Selecting one of the crystals of space group P4/nmm by its mean nearest-neighbour distance

I want to find which of the 12 crystals of space group P4/nmm reaches a mean nearest-neighbour distance of 2.213 Å, within 0.040 Å. To answer this I calculate one candidate at a time with PBEsol in VASP 6.6.1.

I start from the mean atomic mass, which is available for all candidates:

```
candidate	mean atomic mass (u)
TaVN	82
CeCuSb2	112
NaLaMoO5	42
MnCrCoRh	67
TbTe2	138
YInN2	58
ZrSiO	45
NaCaAs	46
CaZr2Pb2	127
TiGe	60
NbWC	96
NdIO	96
```

Earlier results for crystals of space group P4/nmm show that those with a higher mean atomic mass mostly have a larger mean nearest-neighbour distance. I used this to guide the choice.

First run: YInN2, giving 2.283 Å.

The value lies above the target, which points to a lower mean atomic mass. The next candidate is ZrSiO, with 45 u, and it yields 2.231 Å.

That matches the target of 2.213 Å, and the search ends after two runs.